# Protocol: the share of F replaced by Cl needed for a target density of BaF2 (fluorite)

Aim: the share of F replaced by Cl that brings the density of BaF2 (fluorite) to 5.1 g/cm³, within 0.1 g/cm³. Method: PBEsol in VASP. The set of settings I can compute is fixed to 0, 25, 62.5, 75 and 100 %, and no other setting can be checked.

Run 1 is at 75 %. It gives 3.8 g/cm³. This is too low. With only one run, I cannot tell which way to go, so I try 62.5 % next. It gives 3.9 g/cm³. I continue further in the same direction, to 25 %. The result is 4.4 g/cm³. Moving in the same direction, I run next at 0 % and obtain 5.1 g/cm³. This is close enough to 5.1 g/cm³, so no further run is needed.